# Choice of pressure for a target isotopically pure lattice thermal conductivity at 300 K in LaAlO3 (R-3c)

Problem: at which pressure does the isotopically pure lattice thermal conductivity at 300 K of LaAlO3 (R-3c) reach 12.6 W/(m K), within 0.2 W/(m K)? Calculations with PET-MAD-S 1.6 in UPET answer this. The set of settings for which results can be obtained is limited to 0, 2, 4 and 8 GPa.

The search begins at 0 GPa, where the value is 10.6 W/(m K). The first run used a setting at one end of the range, and its value was too low. Only settings on one side remain, so the next run uses 4 GPa. It gives 12.7 W/(m K). The result lies within the tolerance, and the search stops here, after two runs. Interpolation between the runs gives about 3.81 GPa for exactly 12.6 W/(m K).